The task is to find, among 10 crystals of space group F-43m, one whose mean nearest-neighbour distance equals 1.913 Å within 0.040 Å. Calculations with PBE in VASP 6.6.1 are done one candidate at a time.

Each candidate is listed with its mean atomic mass, which is known beforehand.

\begin{tabular}{lr}
\hline
candidate & mean atomic mass (u) \\
\hline
NaLiSiH6 & 7.1 \\
NiCuAgBi & 109.8 \\
BaCaNbFeO6 & 42.2 \\
CaSeO4 & 30.5 \\
BaGaCuH6 & 30.7 \\
Li2AlAg & 37.2 \\
SrCaFePbO6 & 48.7 \\
HfPt5 & 192.3 \\
Li5BiO & 37.1 \\
YZnAlPd & 71.9 \\
\hline
\end{tabular}

The choice is guided by a trend. For crystals of space group F-43m, those with a higher mean atomic mass mostly show a larger mean nearest-neighbour distance.

First, BaGaCuH6 is calculated. Its mean nearest-neighbour distance is 1.968 Å. This is too high. The next candidate should have a lower mean atomic mass. We take CaSeO4, with a mean atomic mass of 30.5 u. It gives 1.904 Å. This is the crystal we were looking for.